Search among 12 crystals of four elements for a mean nearest-neighbour distance of 1.97 Å, within 0.02 Å. Each candidate is calculated separately with PBE, using CP2K.

For each candidate, the mean atomic mass is already available:

| candidate | mean atomic mass (u) |
|---|---|
| LuAlGa2O6 (R3) | 44 |
| BiSbN2Cl2 (Cmmm) | 72 |
| Pt2Ru2Si3Ge (Pm) | 94 |
| Zn3CdSe2S2 (P3m1) | 66 |
| ZrNb2V3N6 (P3m1) | 43 |
| Al2InBAs4 (P3m1) | 60 |
| W2MoS3O6 (Cmmm) | 55 |
| Y2Ru2SiGe (Pmn2_1) | 80 |
| Li2NbSbO6 (R3) | 32 |
| MgZnAl4O8 (F-43m) | 23 |
| HfTi2Pb3O9 (P4mm) | 69 |
| BaSr2Hf3O9 (P-3m1) | 66 |

For crystals of four elements, earlier results indicate that the mean nearest-neighbour distance is mostly larger where the mean atomic mass is higher. The choice of candidates follows this trend. We start with W2MoS3O6. The result is 2.01 Å. The value is above the target. The next candidate, LuAlGa2O6, has a lower mean atomic mass of 44 u and yields 1.96 Å. This crystal meets the target 1.97 Å within the tolerance, so it is the one sought. The search ends after two runs.